This search concerns 12 crystals that contain aluminium, of which one with a bulk modulus within 5.00 GPa of 109.78 GPa is to be found. Each candidate is evaluated separately in UPET 0.3.1 with PET-OMat-S.

For each candidate, the formation energy has been obtained in earlier calculations. These values are listed here.

```
candidate    structure  formation energy (eV/atom)
Al2Pt           I4/mmm                      −0.712
Al2Ga2Sb3As         C2                      −0.197
Al2CoPt         P4/mmm                      −0.766
Al4PN3           P-43m                      −0.970
Al5SbAs3P          R3m                      −0.407
AlAgTe2          I-42d                      −0.369
Sc2AlAg5          R-3m                      −0.260
TiAlCoCu          P4mm                      −0.366
TiAl5Ir         P4/mmm                      −0.551
Al2In3Sb4As        R3m                      −0.121
Mn2AlCo4Ge      P4/nmm                      −0.330
Al2In4As3P3         Cm                      −0.319
```

In earlier results for crystals that contain aluminium, the formation energy and the bulk modulus mostly move in opposite directions: a higher formation energy goes with a lower bulk modulus. This trend is used in selecting the next candidate. A first calculation for Mn2AlCo4Ge gave a bulk modulus of 212.35 GPa. To bring the value down, the search moved to a higher formation energy: Al2In3Sb4As, with −0.121 eV/atom, gave 42.37 GPa. Joining the last two results by a straight line, the target corresponds to a formation energy of approximately −0.204 eV/atom. The calculation for Al2Ga2Sb3As, the nearest remaining candidate at −0.197 eV/atom, gave 49.68 GPa. To bring the value up, the next pick had a lower formation energy. It was Al2In4As3P3, whose formation energy was −0.319 eV/atom, and the result was 59.47 GPa. The search was ended without a match. On the basis of the results so far and the rule that guided the search, the wanted crystal is expected to have a formation energy between −0.330 eV/atom and −0.319 eV/atom, but none of the untried candidates falls in that range. The closest result was obtained for Al2In4As3P3, at 59.47 GPa.